Which of 12 crystals of space group I4/mcm has a mean nearest-neighbour distance of 2.74 Å, within 0.04 Å? We calculate the mean nearest-neighbour distance one candidate at a time with PBE in VASP 6.6.1. For every candidate, the mean atomic mass is already known and listed here.

| candidate | mean atomic mass (u) |
|---|---|
| Zr2Ni | 80.38 |
| YAlO3 | 32.78 |
| TiSb2 | 97.13 |
| InTlSe2 | 119.29 |
| CoSn2 | 98.78 |
| ZnIn2 | 98.34 |
| Ca5Ge3H | 46.59 |
| PtPb2 | 203.16 |
| Ti5Si3 | 40.45 |
| In5Bi3 | 150.13 |
| BaPdF4 | 53.29 |
| CuRh2 | 89.79 |

We let earlier results for crystals of space group I4/mcm guide the choice. In those, the ones with a higher mean atomic mass mostly have a larger mean nearest-neighbour distance.

The search begins with Ti5Si3, which gives 2.55 Å. We need to go up, so we try a higher mean atomic mass: BaPdF4 at 53.29 u, which gives 2.12 Å. This time the rule of thumb fails: BaPdF4 takes us further from the target, which shows that the mean atomic mass alone does not decide the outcome. We continue. Since the result is below the target, we pick a crystal with a higher mean atomic mass, namely In5Bi3 (150.13 u). It gives 3.29 Å. A straight line through the last two results puts the target at a mean atomic mass of about 104.61 u. Of the crystals left, CoSn2 comes nearest, at 98.78 u, and gives 2.74 Å. This crystal is the one we were looking for, and the search stops here.